Which of the 10 crystals that contain copper has a density within 0.30 g/cm³ of 11.48 g/cm³? I calculated the candidates in turn with PET-OMAD-S, using UPET.

The candidates and their known mean atomic masses are as follows.

| candidate | structure | mean atomic mass (u) |
|---|---|---|
| Mg3Cu2Ag3 | C222 | 65.45 |
| LiIn2CuTe4 | I-4 | 101.32 |
| CuIr3 | Cu3Au type | 160.05 |
| TiAlCu | P3m1 | 46.13 |
| SrZn2Cu3 | P6/mmm | 68.17 |
| MgCuSb | half-Heusler | 69.87 |
| ZrCu | Cm | 77.39 |
| Cu3Au2Sn | C2 | 117.21 |
| CuAgBr2 | P4/mmm | 82.81 |
| InCu2Au | P-3m1 | 109.72 |

For crystals that contain copper, previous results indicate that the mean atomic mass and the density tend to rise together: where the mean atomic mass is higher, the density is mostly higher as well. This informs the order of candidates.

1. Starting with TiAlCu, the result is 5.34 g/cm³.
2. Too low, so CuAgBr2 was next, as its mean atomic mass of 82.81 u is higher. The result was 6.59 g/cm³.
3. The value is too low. Moving to a higher mean atomic mass, the next candidate was Cu3Au2Sn, with 117.21 u, and it gave 12.95 g/cm³.
4. Draw a straight line through the last two points. It reaches the target at a mean atomic mass of roughly 109.26 u. InCu2Au, at 109.72 u, is the closest match left. It gives 11.60 g/cm³.

That matches the target of 11.48 g/cm³, so this crystal is the one looked for.